### Searching crystals that contain tin for a wanted mean nearest-neighbour distance

Among 11 crystals that contain tin, I'm looking for one whose mean nearest-neighbour distance comes to 1.6710 Å, within 0.0400 Å. Method: MACE-MPA-0 in MACE 0.3.16, one candidate per run. Here is the known mean atomic mass for every candidate:

| candidate | mean atomic mass (u) |
|---|---|
| ZrHfSn2O6 (Pmm2) | 60.3 |
| NaSnBi2 (P4/mmm) | 139.9 |
| HfNbSn2O6 (Fm-3m) | 60.5 |
| Cu2HgSnSe3S (Cm) | 89.4 |
| Si11GeSn2C2 (Cm) | 40.2 |
| Zr3Ge4Sn (P-43m) | 85.4 |
| CuPtSn2 (P-3m1) | 124.0 |
| Si4GeSnO12 (C2) | 27.5 |
| NaSrSn2O6 (Cmmm) | 44.4 |
| AlCoRuSn (P4mm) | 76.4 |
| Cs2SnI6 (Fm-3m) | 127.3 |

Past results on crystals that contain tin point one way. A higher mean atomic mass usually comes with a larger mean nearest-neighbour distance, and that helps decide what to try.

The first run is for Cs2SnI6: 3.2182 Å. That's too high, so next is a crystal with a lower mean atomic mass: Si4GeSnO12, at 27.5 u. It gives 1.6571 Å. That matches the target of 1.6710 Å, and the search is done after two runs.